### Selecting from crystals of space group I-4 a crystal with a chosen mean nearest-neighbour distance

Among 12 crystals of space group I-4, we look for one whose mean nearest-neighbour distance is 1.803 Å, to within 0.030 Å. Each candidate is calculated in turn with GFN1-xTB, using tblite 0.8.0.

What we know in advance is the mean atomic mass of each candidate, shown in the table below.

```
candidate   mean atomic mass (u)
Si2Ge4SnPb                 84.07
Si5CN8                     18.89
Al5AsP4                    33.37
Si4Ge5Sn                   59.42
Si9Sn                      37.15
Si4SnC5                    29.11
In4As2PN                   81.76
Si5GeN8                    23.22
Ag2HgI4                   131.99
TiSi5N8                    21.45
AlGaIn2P4                  56.28
SiGe5Sn2                   78.58
```

Within crystals of space group I-4, earlier results show a higher mean atomic mass mostly paired with a larger mean nearest-neighbour distance, and this is what guides the choice here.

For Ag2HgI4, the first candidate, the calculation gives a mean nearest-neighbour distance of 2.826 Å. To bring the value down, we move to a lower mean atomic mass and take Al5AsP4, at 33.37 u. The calculation gives 2.396 Å. The result lies above the target. We therefore turn to a crystal with a lower mean atomic mass, namely Si5CN8 (18.89 u), and obtain 1.674 Å. Joining the last two results by a straight line, we expect the target at a mean atomic mass of about 21.48 u. Among those left, TiSi5N8 (21.45 u) is nearest and gives 1.770 Å. The result lies below the target. We therefore turn to a crystal with a higher mean atomic mass, namely Si5GeN8 (23.22 u), and obtain 1.783 Å. This crystal is therefore the one we were looking for.